The target is a band gap of 3.746 eV ± 0.010 eV for Mg4SiGeO8 (P3m1). The biaxial strain in the (10-10) plane is varied and each setting is evaluated with WC in SIESTA. Input structures were relaxed with PBEsol in a separate step. Calculations are available only at the following settings: 0, +0.75, +1.5 and +2.25 %.

An initial run at 0 % gives 3.901 eV. With the first result, obtained at the end of the range, exceeding the target, the remaining candidates all lie on one side. +1.5 % follows and yields 3.742 eV. The target of 3.746 eV is thus reached within tolerance after two runs.